A value of the biaxial strain in the (001) plane is looked for at which the minimum direct gap of BaSrTi2O6 (Fm-3m) lies within 0.005 eV of 2.153 eV. The calculations are done in GPAW with r2SCAN. It should be kept in mind that runs are possible at 0, +0.5, +1 and +1.5 % and at no other settings.

To begin with, a calculation is made at 0 %. It gives 2.215 eV. The search was started at an extreme setting, and the result came out too high. Only one direction is left open. With +0.5 %, the next run yields 2.184 eV. A straight line through the last two runs reaches the target at about +1.00 %. The nearest setting available is +1 %, where 2.152 eV is obtained. The target is therefore met within the tolerance, and the search ends here after three runs.